Which of 11 crystals that contain silicon has a minimum direct gap of 1.05 eV, within 0.20 eV? Candidates are calculated one at a time with PW91 in SIESTA 5.4.2.

Previous calculations give the mean nearest-neighbour distance of all candidates. They are shown in the following table.

| candidate | structure | mean nearest-neighbour distance (Å) |
|---|---|---|
| Si2SnC3 | P3m1 | 1.9381 |
| SrGaSiH | P3m1 | 2.1305 |
| SiO2 | P3_121 | 1.6380 |
| SiC | zinc blende | 1.9068 |
| Ca2TiSiO6 | Fm-3m | 1.9845 |
| SnSiO4 | I4_1/amd | 1.7353 |
| Si2GeO6 | C222 | 1.6493 |
| SiO2 | P6_3/mmc | 1.6261 |
| RuSi | P2_13 | 2.4043 |
| TiSi2O6 | C222 | 1.6584 |
| Si2SnO6 | C222 | 1.6763 |

Earlier results for crystals that contain silicon show that those with a larger mean nearest-neighbour distance mostly have a smaller minimum direct gap. This guides the choice among the candidates. Starting with SnSiO4, the result is 1.49 eV. The result is above the target. A larger mean nearest-neighbour distance is chosen next: SiC, with 1.9068 Å, which gives 4.55 eV. The result for SiC moved away from the target, against the rule of thumb. The mean nearest-neighbour distance is therefore not all that counts. Since the value is too high, RuSi is taken next for its larger mean nearest-neighbour distance of 2.4043 Å. The result is 0.31 eV. Too low a result calls for a smaller mean nearest-neighbour distance. The candidate SrGaSiH, at 2.1305 Å, gives 0.99 eV. The result agrees with the target of 1.05 eV within the tolerance. This crystal is the one looked for.